Selection of a crystal from crystals of three elements for a set elastic constant C12

The aim was to find which of 14 crystals of three elements had an elastic constant C12 of 103 GPa, within 7 GPa. The elastic constant C12 was calculated with optB86b-vdW in VASP 6.6.1 for one candidate at a time.

Earlier calculations had already provided the mean nearest-neighbour distance for each candidate, as shown below.

```json
[
  {"candidate": "Al2RhOs", "structure": "Heusler", "mean nearest-neighbour distance (Å)": 2.596},
  {"candidate": "TaMoC2", "structure": "P4/mmm", "mean nearest-neighbour distance (Å)": 2.206},
  {"candidate": "Sr3SnO", "structure": "Pm-3m", "mean nearest-neighbour distance (Å)": 2.774},
  {"candidate": "Ca3SnO", "structure": "Pm-3m", "mean nearest-neighbour distance (Å)": 2.595},
  {"candidate": "GaAgSe2", "structure": "P-4m2", "mean nearest-neighbour distance (Å)": 2.501},
  {"candidate": "GaAgTe2", "structure": "P-4m2", "mean nearest-neighbour distance (Å)": 2.699},
  {"candidate": "Al4PN3", "structure": "P-43m", "mean nearest-neighbour distance (Å)": 1.998},
  {"candidate": "In4PN3", "structure": "P-43m", "mean nearest-neighbour distance (Å)": 2.248},
  {"candidate": "ZrTaC2", "structure": "P4/mmm", "mean nearest-neighbour distance (Å)": 2.277},
  {"candidate": "HgGeS", "structure": "P3m1", "mean nearest-neighbour distance (Å)": 2.791},
  {"candidate": "Sc2InN3", "structure": "P-3m1", "mean nearest-neighbour distance (Å)": 2.260},
  {"candidate": "LiAl2Rh", "structure": "Heusler", "mean nearest-neighbour distance (Å)": 2.605},
  {"candidate": "YScN2", "structure": "P4/mmm", "mean nearest-neighbour distance (Å)": 2.349},
  {"candidate": "ZrRu3C", "structure": "Pm-3m", "mean nearest-neighbour distance (Å)": 2.206}
]
```

Earlier results for crystals of three elements showed that those with a larger mean nearest-neighbour distance mostly had a lower elastic constant C12, and this guided the choice of candidates.

The search began with Al2RhOs, which gave an elastic constant C12 of 143 GPa.

The value lay above the target, so the search moved to a larger mean nearest-neighbour distance. For GaAgTe2, with 2.699 Å, the calculation gave 29 GPa.

A linear estimate based on the last two results gave a mean nearest-neighbour distance of about 2.632 Å. The candidate LiAl2Rh, with 2.605 Å, was closest and resulted in 105 GPa.

This crystal satisfied the requirement of 103 GPa, and the search closed after three runs.